The maximum zone-centre phonon frequency without LO shift of Bi2S3 (R-3m) as a function of biaxial strain in the (0001) plane

Using optB88-vdW in CP2K 2026.2, we search for the biaxial strain in the (0001) plane at which Bi2S3 (R-3m) has a maximum zone-centre phonon frequency without LO shift of 244 cm⁻¹, to within 1 cm⁻¹. Calculations are available only at -1.5, -0.75, 0, +0.75 and +1.5 %.

Starting at 0 %, we obtain 253 cm⁻¹.

A single run leaves the direction open, and the value is above the target. We therefore calculate at +1.5 % as well and obtain 244 cm⁻¹.

The target of 244 cm⁻¹ is thus met within the tolerance, and the search stops here.